The question is at which share of Si replaced by Ge the lattice parameter c of PtSi (Pnma) reaches 6.0175 Å, within 0.0090 Å. I answer it with PBE calculations in GPAW 26.7.0. For this check, calculations are possible at 0, 25, 50, 75 and 100 % only, and I cannot add intermediate settings.

My first setting was 75 %, which gives 6.1547 Å. The result lies above the target. To see which way the value moves, I made a second run at 50 %. It comes out at 6.1089 Å. The straight line through the last two results meets the target at about 0 %. At 0 %, the closest setting, the result is 6.0112 Å. That meets the target within tolerance. I ended the search after three runs.